Which of the 11 crystals that contain arsenic has a minimum direct gap of 0.281 eV, within 0.040 eV, is found by calculating candidates in turn with PW91 in FLEUR MaX-R8.1. The structures used here are those relaxed with PBE.

The mean atomic mass is already known for each candidate and is listed below.

| candidate | mean atomic mass (u) |
|---|---|
| Al2AsP (P-4m2) | 40 |
| Ga4As3P (I-42m) | 67 |
| AlGa2AsP2 (P3m1) | 51 |
| Cs2CuAsCl6 (Fm-3m) | 62 |
| Al2SbAs (P-4m2) | 63 |
| Al2In2SbAs2P (Pm) | 73 |
| Al2AsP (P3m1) | 40 |
| GaAlAs2 (P-4m2) | 62 |
| AlGa2As2P (P3m1) | 58 |
| Sr2TlAsI2 (P-6m2) | 118 |
| AlSb2AsP2 (P3m1) | 68 |

Earlier results for crystals that contain arsenic show that those with a higher mean atomic mass mostly have a smaller minimum direct gap. This guides the choice of the next candidate.

The first candidate is GaAlAs2. Its minimum direct gap comes out at 0.812 eV.

To lower the result, Al2In2SbAs2P is taken next, with a higher mean atomic mass of 73 u. It gives 0.291 eV.

The result is within the tolerance, so this is the crystal that was looked for.